Target band gap for AgGaS2 (I-42d): a scan over thickness of a film with (110) faces

At which thickness of a film with (110) faces does AgGaS2 (I-42d) have a band gap of 3.7 eV, to within 0.1 eV? We address this with PBE0@PBE calculations in GPAW 26.7.0. The geometries used here come from an earlier relaxation with PBE. Runs were possible only at the settings 4.1, 6.1, 8.2 and 10.2 Å.

The first run, at 4.1 Å, gives 4.3 eV. Since the first setting lies at one end of the range, a result that is too high leaves only one side open. The search moves to 6.1 Å. This run gives 3.7 eV. This value meets the target of 3.7 eV within the tolerance. The search is complete.